For Si5Ge (I-4m2) I look for the biaxial strain in the (110) plane at which the volume per atom comes to 20.418 Å³, within 0.020 Å³, using PBEsol calculations in GPAW 26.7.0. For this question I work with the settings -1.5, -1, -0.5 and 0 % only, because those are the ones at which a run can be done.

I begin at -1 %, which gives 20.301 Å³.

The current result is too low. I use the fact that stretching a crystal usually gives it more volume, so 0 % is the natural next step. It gives 20.550 Å³.

A straight line through the last two runs reaches the target at about -0.53 %. The nearest setting available is -0.5 %, which gives 20.426 Å³.

This is close enough to the target of 20.418 Å³, and the search ends after three runs.